Calculations with HSEsol in VASP are used to find at which shear strain between [100] and [001] the minimum direct gap of Cu2ZnSnSe4 (I-4) comes to 0.69 eV, within 0.01 eV. The structures used here had been relaxed beforehand with r2SCAN. Runs could be performed at 0, +1.5, +3 and +4.5 % and at no other settings.

The first run, at 0 %, gives 0.71 eV.

With the first run placed at the extreme end of the range and its result too high, the search could only move in one direction. +3 % was therefore tried next, giving 0.65 eV.

By a linear estimate from the last two runs, the target lies at about +1.0 %. At +1.5 %, the nearest setting available, the value is 0.68 eV.

The result falls within the tolerance, which concluded the search.